A prescribed formation energy for Ga3InSb2AsP (Cm) and the share of Ga replaced by Al required to reach it

The aim is to find the share of Ga replaced by Al that brings the formation energy of Ga3InSb2AsP (Cm) to -0.1923 eV/atom, within 0.0030 eV/atom. This is done by a sequence of calculations with PBEsol in the unnamed code. The settings open to calculation are restricted to 0, 33.3, 66.7 and 100 %.

A first calculation is made at 100 %, giving -0.2229 eV/atom.
The first run was made at the outermost setting available, and the value it gave lies below the target. Only settings on one side therefore remain, and the next run is made at 33.3 %, which gives -0.1940 eV/atom.
The tolerance is thereby met, and no further runs are needed.